To find a crystal with a mean nearest-neighbour distance of 2.485 Å (tolerance 0.020 Å) among 11 crystals of space group R3m, we calculated candidates individually with MACE-MPA-0 in MACE 0.3.16.

Each candidate's mean atomic mass, known in advance, appears in the table below.

| candidate | mean atomic mass (u) |
|---|---|
| ScBiO3 | 60.39 |
| HfTiWC2 | 86.84 |
| Ga6InSb5P2 | 85.99 |
| InCuAsCl | 72.18 |
| BaTiNi2Sb2 | 91.02 |
| SrZrO2 | 52.71 |
| Zn3CdO4 | 46.57 |
| CdSnP2 | 73.27 |
| Zn3Hg2Se4S | 94.53 |
| SrCaRh3O8 | 43.42 |
| AlGaPN | 35.42 |

In earlier results for crystals of space group R3m, those with a higher mean atomic mass were mostly found to have a larger mean nearest-neighbour distance, and the candidates were selected accordingly.

Starting with BaTiNi2Sb2, we obtain a mean nearest-neighbour distance of 2.600 Å.

Next, Ga6InSb5P2 was chosen for its lower mean atomic mass of 85.99 u, since the previous value was too high. It yields 2.575 Å.

Following the linear estimate of about 67.88 u for the mean atomic mass, the next candidate was InCuAsCl (72.18 u), which yields 2.476 Å.

The search among crystals stopped here, with the sought crystal identified after three runs.